### Screening point defects in crystals that contain tungsten for a target change in volume per atom

Which of 10 point defects in crystals that contain tungsten has a change in volume per atom of -0.950 %, within 0.100 %? We calculate the change in volume per atom one candidate at a time with PBE+D3(BJ) in VASP. Earlier calculations provide the following distances to the site's neighbours for the candidates.

| candidate | crystal structure | defect | mean distance to neighbours (Å) |
|---|---|---|---|
| TaWS4 | P-6m2 | Cl-doped, cell of 24 atoms | 2.485 |
| W2Mo2TeS7 | P3m1 | Nb-doped, cell of 36 atoms | 2.449 |
| W4Te5Se3 | Pm | 10% Sb | 2.773 |
| Nb2W2Te3Se5 | P3m1 | Sb-doped, cell of 36 atoms | 2.774 |
| W4SeS7 | Pm | 7.14% P | 2.419 |
| NbW3Te4Se2S2 | Pm | 25% I | 2.779 |
| W4Se7S | Pm | 7.14% Bi | 2.871 |
| WMoS4 | P-6m2 | 25% V | 2.344 |
| NbWSe3S | P3m1 | Bi-doped, cell of 24 atoms | 3.037 |
| WSe2 | P6_3/mmc | 12.5% Ta, +0.8% biaxial strain in the (0001) plane | 2.564 |

Among point defects in crystals that contain tungsten, a larger distance to the site's neighbours has mostly gone with a larger change in volume per atom in earlier results. We use this to pick candidates.

1. W4Se7S with 7.14% Bi comes first, and its change in volume per atom is 2.107 %.
2. To bring the value down, the search moves to a smaller distance to the site's neighbours and takes WMoS4 with 25% V (2.344 Å), which gives -1.123 %.
3. By a linear estimate the target lies at a distance to the site's neighbours of about 2.372 Å. W4SeS7 with 7.14% P (2.419 Å) is the nearest candidate left and gives -0.915 %.

This is the crystal we were after, which completes the search.